This brief looks among 9 films with (001) faces that contain tellurium for one with a surface energy of 0.79 J/m², with a tolerance of 0.02 J/m². Runs use SevenNet-0 in SevenNet, one candidate at a time. I start from the mean nearest-neighbour distances of the candidates, which earlier calculations provide:

```
candidate      crystal structure    film  mean nearest-neighbour distance (Å)
ReTeS(001)                 F-43m  10.2 Å                                2.471
FeTe2(001)                  Pnnm   5.8 Å                                2.421
PbTe(001)              rock salt   9.7 Å                                3.182
InTe(001)              rock salt  18.9 Å                                3.034
Rh3Te4(001)                 C2/m  11.9 Å                                2.599
LaSbTe(001)               P4/nmm   9.4 Å                                3.256
RuTe2(001)                  Pa-3  12.8 Å                                2.613
Nb4AlTe8(001)              F-43m  11.2 Å                                2.711
LaTe(001)              rock salt   6.4 Å                                3.212
```

Earlier results for films with (001) faces that contain tellurium show that those with a larger mean nearest-neighbour distance mostly have a lower surface energy. I use this to guide the choice. First, PbTe(001): 0.16 J/m². That is too low, so I turn to a crystal with a smaller mean nearest-neighbour distance: FeTe2(001), at 2.421 Å. It gives 0.79 J/m². At 0.79 J/m², FeTe2(001) meets the target of 0.79 J/m², after two runs.